Starting from 10 crystals of four elements, candidates were calculated one by one with vdW-DF-cx in VASP 6.6.1 to find one with an effective hole mass of 2.941 mₑ, within 0.100 mₑ. Relaxed structures were taken from prior PBEsol calculations. The band gap of each candidate was known from earlier calculations and is listed below.

| candidate | structure | band gap (eV) |
|---|---|---|
| Ba4SiGe3O12 | P1 | 3.803 |
| CsGeI2F | Pm | 0.942 |
| Na2CdSnS4 | I-42m | 1.974 |
| CsGeI2Cl | Pmm2 | 0.719 |
| Si8GeSnC10 | Pm | 0.993 |
| HfTiPb2O6 | P4/mmm | 2.302 |
| CsGeI2Br | Pmm2 | 0.580 |
| ZrHf2SiO8 | I-4m2 | 4.257 |
| Ba4Si3GeO12 | P1 | 4.294 |
| Ba2SiGeO6 | P2_1 | 4.088 |

Among crystals of four elements, a larger band gap mostly went with a larger effective hole mass in earlier results, and the search made use of this. First, CsGeI2Br was calculated, giving 0.075 mₑ. Being too low, this pointed to a crystal with a larger band gap. The choice was HfTiPb2O6, with 2.302 eV, and it gave 0.441 mₑ. To raise the value, a larger band gap was needed. ZrHf2SiO8, with a band gap of 4.257 eV, came next and gave 2.906 mₑ. With this, the crystal matching 2.941 mₑ had been found, after three runs.